Target: minimum direct gap of 3.95 eV ± 0.10 eV among 9 crystals of space group R-3m that contain selenium. Candidates are calculated one by one with mBJ in VASP 6.6.1. Geometry relaxation was done separately, with PBE. Already available for all candidates is the mean atomic mass:

| candidate | mean atomic mass (u) |
|---|---|
| Pb2SeS | 131.36 |
| Sn2TeSe | 111.00 |
| AgBiSe2 | 118.70 |
| K2CdSe2O6 | 40.41 |
| Pb4Te3Se | 161.32 |
| Pb2TeSe | 155.24 |
| NaYSe2 | 67.46 |
| Sr4Se3S | 77.43 |
| Ge2TeSe | 87.96 |

Among crystals of space group R-3m that contain selenium, a higher mean atomic mass has mostly gone with a smaller minimum direct gap in earlier results. The search uses this to pick candidates.

1. First candidate: Ge2TeSe, minimum direct gap 0.47 eV.
2. Too low. K2CdSe2O6, whose mean atomic mass is 40.41 u, is lower in mean atomic mass and gives 5.36 eV.
3. From the last two results on a straight line, the target lies at about 54.12 u in mean atomic mass. The run on NaYSe2 (67.46 u) gives 3.45 eV.

Outcome of the search: no match. By the guiding rule and the data, the wanted mean atomic mass lies between 40.41 u and 67.46 u, and no untried candidate has a value between these two. Runs made: three runs. Closest value: 3.45 eV, for NaYSe2.